Finding the right biaxial strain in the (001) plane for a chosen strain normal to the plane in MnPd2 (Pnma)

At which biaxial strain in the (001) plane does the strain normal to the plane of MnPd2 (Pnma) reach 1.63 %, give or take 0.20 %? Calculations with PBEsol in the unnamed plane-wave code can answer that. The possible settings are -2, -1, +1 and +2 %. Runs at other values are not an option.

The search opens at +2 %, with a result of -1.40 %. Physics gives a clear hint here, since a crystal that is stretched in a plane usually gets thinner across it. As the value so far is too low, the next step is +1 %, which yields -0.72 %. Drawing a straight line through the last two results puts the target near -2.5 %. We take -2 %, the closest setting on offer, and get 1.72 %. This meets the target of 1.63 % within the tolerance, so no further runs are needed. In all, the search took three runs.